The task is to find the biaxial strain in the (100) plane that gives ZrTiPb2O6 (P4mm) a volume per atom of 13.724 Å³. The result may differ from the target by 0.040 Å³. Each run uses PBE in VASP 6.6.1. Calculations are available only at -3.6, -2.4, -1.2 and 0 %.

We begin with a run at 0 %. This gives 14.273 Å³.

The last value was too high. It is known that stretching a crystal usually gives it more volume. We therefore try -1.2 %. With this setting the result is 14.059 Å³.

A straight line through the last two runs reaches the target at about -3.1 %. The nearest available setting is -3.6 %. It gives 13.642 Å³.

The target lies between the results at -3.6 % and -1.2 %. The next run is therefore at -2.4 %, which lies between them. It gives 13.849 Å³.

No available setting meets the target. The results for -3.6 % and -2.4 % lie on either side of 13.724 Å³. Both miss the tolerance. The closest is -3.6 %, which gives 13.642 Å³. Straight-line interpolation puts the target at about -3.1 %.